## Shear strain between [110] and [001] as a control of the Fermi velocity in ZrN (rock salt)

The aim is the shear strain between [110] and [001] that brings the Fermi velocity of ZrN (rock salt) to 10.21 ×10⁵ m/s within 0.01 ×10⁵ m/s. The calculations use PBEsol in FLEUR. Calculations are available only at 0, +0.75, +1.5 and +2.25 %.

At +1.5 %, the first calculation yields 10.24 ×10⁵ m/s. With the value too high and only one point available, the direction is unclear. A second run at +0.75 % gives 10.28 ×10⁵ m/s.

The linear estimate from the last two runs places the target near +2.06 %. We run at +2.25 %, the closest available setting, and obtain 10.21 ×10⁵ m/s. The value of 10.21 ×10⁵ m/s at +2.25 % meets the target. In total, three runs were needed.